Screening crystals that contain antimony by elastic constant C11

Calculations in SevenNet with SevenNet-l3i5+D3(BJ) give the elastic constant C11 of one candidate at a time. The search covers 13 crystals that contain antimony. The target is 255.7 GPa, within 8.0 GPa. The formation energy of every candidate is known from earlier calculations. Here they are.

| candidate | structure | formation energy (eV/atom) |
|---|---|---|
| SiSbTe3 | R-3 | -0.1118 |
| LiNbAgSbO6 | R3 | -1.7364 |
| Ga3In2SbAs4 | R3m | -0.1749 |
| Y3SbO6 | R3 | -2.9641 |
| Al4In4Sb4AsP3 | R3m | -0.1801 |
| BiSbTe3 | R3m | -0.1948 |
| BiSb3S6 | R3m | -0.3834 |
| GaInSb2 | P3m1 | -0.0474 |
| Ga3SbO6 | R3 | -1.6532 |
| Na3SbTe4 | I-43m | -0.5613 |
| Mg3Sb2 | P-3m1 | -0.3387 |
| Sb2Te3 | R-3m | -0.1431 |
| Al4In4Sb4As3P | R3m | -0.1730 |

For crystals that contain antimony, earlier results help. When the formation energy is higher, the elastic constant C11 is mostly lower. The choice follows this trend. We start with BiSb3S6. The result is 86.5 GPa. The value is below the target. Next is LiNbAgSbO6, with a lower formation energy of -1.7364 eV/atom. It gives 251.8 GPa. This is within the tolerance. It is the crystal we were looking for.